We ask at which biaxial strain in the (001) plane the volume per atom of HfSiO4 (Cmmm) reaches 10.197 Å³, within 0.030 Å³, and answer with PBE calculations in VASP 6.6.1. The answer has to come from a fixed set of settings, because runs are possible only at -1.2, 0, +1.2 and +2.4 %.

A first calculation at 0 % gives 10.354 Å³. So far the result is too high. We know that stretching a crystal usually gives it more volume. This points us to -1.2 %, and the run there gives 10.188 Å³. This is within the tolerance, so the search stops here. For exactly 10.197 Å³, interpolation between the runs suggests about -1.13 %.